The aim was to find the biaxial strain in the (001) plane at which the volume per atom of K2Te (antifluorite) reached 43.942 Å³, within 0.100 Å³. This was determined by calculations with PET-MAD-S 1.6 in UPET 0.3.1. The runs were restricted to the following settings: -2, -1, 0, +1 and +2 %.

The search began at 0 %, where the calculation gave 45.163 Å³. −1 % was tried next and gave 44.556 Å³. It had been chosen because the value was too high and because stretching a crystal usually gives it more volume. A straight line through the last two runs reached the target at about −2.0 %. The nearest available setting, −2 %, gave 43.976 Å³. This met the tolerance, and the search stopped after three runs.